# Search among crystals that contain sulfur for a specified minimum direct gap

The task is to find, among 14 crystals that contain sulfur, one whose minimum direct gap equals 1.748 eV within 0.100 eV. Each candidate is calculated in turn with VASP at the r2SCAN level. The crystal structures were relaxed beforehand with PBE. The following table gives the mean atomic mass, already known, for every candidate.

```
candidate	structure	mean atomic mass (u)
InAgS2	I-42d	72
MgZn4S5	R3m	45
Zn5Te2S3	I-4m2	68
Pb4SeS3	R-3m	125
SnPb2Se2S	P3m1	121
LaLuTl2S4	C2/m	106
ZnPbS2	R3m	84
CaMgS2	R-3m	32
PbS	rock salt	120
MgZn3CdS5	R3m	49
K2LaLuS4	C2/m	65
Sn2Pb3SeS4	Cm	107
Zn2SeS	P6_3mc	60
CdS2	Pa-3	59
```

For crystals that contain sulfur, a smaller minimum direct gap has mostly been found together with a higher mean atomic mass in earlier results, and candidates are chosen on this basis.

The first candidate is InAgS2, and its minimum direct gap comes out as 0.711 eV.

As the value lies below the target, MgZn4S5 is selected, having a lower mean atomic mass of 45 u. It gives 2.696 eV.

A straight line through the last two results puts the target at a mean atomic mass of about 58 u. Of the remaining candidates, CdS2 comes nearest (59 u) and gives 1.807 eV.

This is the crystal that was sought, and the search ends after three runs.